Target: a volume per atom of 16.801 Å³ for Ta3Si (Pm-3n), within 0.010 Å³, reached by adjusting the strain along [110] under uniaxial stress. Each run is a PBE calculation in VASP. Calculations are possible at -3, -1.5, 0, +1.5 and +3 % and at no other setting.

The first run is made at +3 %. Result: 17.023 Å³.

So far the result is too high. It is known that stretching a crystal usually gives it more volume. The next setting was therefore 0 %, which gave 16.836 Å³.

The direction was right, the step too short. The next run, at −1.5 %, gives 16.762 Å³.

No available setting satisfies the tolerance. −1.5 % and 0 % are neighbours whose results enclose 16.801 Å³, but neither is close enough. 0 % is the closest, with 16.836 Å³. Linear interpolation between them gives about −0.7 %.